For LaFeO3 (R-3c), we vary the pressure and calculate the mean nearest-neighbour distance with PBEsol in VASP until it meets 2.051 Å, within 0.001 Å. For this question, the workflow performs runs at 0, 2, 4 and 6 GPa and at no intermediate setting.

We start at 0 GPa and obtain 2.065 Å. The current result is too high, and pressure usually brings the atoms closer together. The next run therefore uses 4 GPa and yields 2.051 Å. This value falls within the tolerance, and the search concludes.